We search 11 crystals of space group Cmcm that contain oxygen for a band gap of 0.86 eV, within 0.20 eV, calculating one candidate at a time with PBEsol in Quantum ESPRESSO.

For reference, the table lists the formation energy of each candidate, taken from earlier calculations.

```
candidate  formation energy (eV/atom)
CaMoO3                          -2.42
CaZrO3                          -3.38
KTaO3                           -2.50
MgAl2O4                         -2.97
Y3NbO7                          -3.45
TaAgO3                          -1.90
MgGeO3                          -2.12
MgMoO3                          -2.15
MgWO4                           -2.41
SrZnSO                          -1.85
ZnSn2O5                         -1.61
```

Since earlier results for crystals of space group Cmcm that contain oxygen show that a higher formation energy mostly comes with a smaller band gap, we choose the next candidate with this in mind. For the first candidate, SrZnSO, the calculation gives 2.31 eV. The result is too high, so we pick ZnSn2O5, which has a higher formation energy of -1.61 eV/atom. Its calculation gives 0.94 eV. This is the crystal we were looking for, so the search ends here after two runs.